We sought the biaxial strain in the (010) plane at which the mean nearest-neighbour distance of Cd4SiGeO8 (P2/m) reached 1.980 Å to within 0.001 Å, using PBEsol calculations in VASP. Only the settings 0, +0.8, +1.6 and +2.4 % were accessible to the calculations.

The search began at +1.6 %, with a result of 1.999 Å.

+0.8 % came next and gave 1.990 Å. It was chosen because the value had been too high and stretching a crystal usually moves its atoms apart.

A linear estimate from the last two runs put the target near -0.09 %, so we ran at 0 %, the closest setting available. It gave 1.980 Å.

That result lay close enough to the target of 1.980 Å, so no further runs were made.